To locate the thickness of a film with (001) faces that brings the minimum direct gap of RbReO4 (I4_1/a) to 6.008 eV (tolerance 0.005 eV), we carried out a series of HSE06 calculations with the unnamed code. Calculations are available only at the following settings: 6.5, 9.7, 13 and 16.2 Å.

At 13 Å, the calculation gives 5.965 eV. This is too low, and since the direction of change is not yet known, a second run was made at 16.2 Å. It gives 5.955 eV.

The previous change moved the value away from the target. A run on the opposite side, at 6.5 Å, yields 6.056 eV. The results at 6.5 Å and 13 Å bracket the target. A run at the intermediate setting 9.7 Å gives 6.006 eV. The tolerance is thus satisfied, and the search terminates after four runs.